Which of 11 crystals that contain zinc has a minimum direct gap of 3.272 eV, to within 0.100 eV? Calculations with PBEsol in Quantum ESPRESSO 7.5, one candidate at a time, answer this. We already have the volumes per atom of all the candidates from earlier work:

| candidate | structure | volume per atom (Å³) |
|---|---|---|
| Zn3BeO4 | I-42m | 10.30 |
| CaZnW2O8 | P2 | 11.93 |
| Zn2Al3GaO8 | R-3m | 9.70 |
| Zn4CdS5 | R3m | 20.21 |
| ZnIn2Te4 | I-4 | 32.56 |
| ZnCN2 | R-3m | 10.48 |
| ZnCd3SeS3 | R3m | 24.05 |
| MgZn3O4 | I-42m | 11.80 |
| VZn2BO6 | R3 | 9.53 |
| ZnTe | P6_422 | 25.07 |
| MgZnPbSe3 | P3m1 | 28.17 |

Earlier results for crystals that contain zinc show that those with a larger volume per atom mostly have a smaller minimum direct gap, which guides the choice.

The first candidate is MgZnPbSe3, and its minimum direct gap comes out as 1.403 eV. Too low, then, so we look for a smaller volume per atom and pick CaZnW2O8 (11.93 Å³). The result is 3.304 eV. This is the crystal we were looking for, so the search ends here.